The task was to determine the pressure that brings the volume per atom of TlPbI2Cl (P4/mmm) to 39.3 Å³ within 0.3 Å³. I used PET-MAD-S 1.6 in UPET for this. Please keep in mind that the runs are restricted to 0, 1.5, 3 and 4.5 GPa.

At 4.5 GPa, the first calculation gave 37.7 Å³.
It is known that pressure lowers the volume per atom. As the value was too low, the next run used 1.5 GPa, and the result was 41.3 Å³.
The last two runs, joined by a straight line, suggest about 3.2 GPa. At 3 GPa, the nearest setting available, the result was 39.3 Å³.
With this result the target is met within the tolerance, after three runs.